# Among crystals that contain gallium: which crystal has the effective hole mass we need

We look for an effective hole mass of 2.25 mₑ, within 0.09 mₑ, among 11 crystals that contain gallium. The effective hole mass is calculated with r2SCAN+D3(BJ)-ATM in the unnamed plane-wave code, one candidate at a time. Here is the minimum direct gap of each candidate, as found in earlier calculations.

| candidate | structure | minimum direct gap (eV) |
|---|---|---|
| Sc3GaO6 | R3 | 4.9 |
| Ga3InTeSe3 | P3m1 | 0.8 |
| Ga5SbAs4 | Imm2 | 0.6 |
| NaMgGaO3 | C2/c | 3.1 |
| YAlGaInO6 | R3 | 3.6 |
| GaIn5N6 | P31m | 0.3 |
| GaSe | P6_3mc | 1.5 |
| GaTeCl | Pnnm | 2.7 |
| GaAlSb2 | P3m1 | 0.6 |
| Ga4C3 | R-3m | 1.5 |
| Ga2Tl2Se3S | P3m1 | 0.5 |

Earlier results for crystals that contain gallium show that those with a larger minimum direct gap mostly have a larger effective hole mass. We use this to guide the choice.

We begin with GaIn5N6 and get 0.13 mₑ. We are below the target. So we look for a larger minimum direct gap. YAlGaInO6, at 3.6 eV, gives 2.27 mₑ. The search is over after two runs: this crystal is the one we were looking for.